# Finding the biaxial strain in its plane at which Ga2SeS (single layer) reaches a target band gap

For Ga2SeS (single layer), the biaxial strain in its plane giving a band gap of 1.83 eV within 0.03 eV is located with r2SCAN calculations in VASP. All crystal structures were relaxed beforehand with PBE. Computations were restricted to 0, +1, +2 and +3 %.

We start at 0 %, which gives 2.48 eV. With the first run at an end of the range and its value too high, the remaining candidates all lie on one side. +1 % comes next and yields 2.28 eV. A linear estimate from the last two runs puts the target at about +3.2 %. The nearest setting available is +3 %, which gives 1.85 eV. The target of 1.83 eV is thus met within tolerance, after three runs.